## Finding the biaxial strain in the (110) plane that gives ZrO2 (P4_2/nmc) the wanted in-plane stress

The target is an in-plane stress of 4.509 GPa for ZrO2 (P4_2/nmc), within 1.000 GPa, and the setting to be found is the biaxial strain in the (110) plane. All runs use PBE in CP2K. The available settings are limited to -3, -1.5, +1.5 and +3 %, and no runs are possible between or beyond them.

The first run, at -1.5 %, gives -6.218 GPa. With the result too low, the choice of the next setting follows from the fact that more stretching needs more tensile stress. Running +3 % gives 8.631 GPa. From the last two runs, a linear estimate places the target near +1.8 %. The run at +1.5 %, the nearest available setting, gives 4.850 GPa. The value falls within the tolerance of the target, which completes the search in three runs.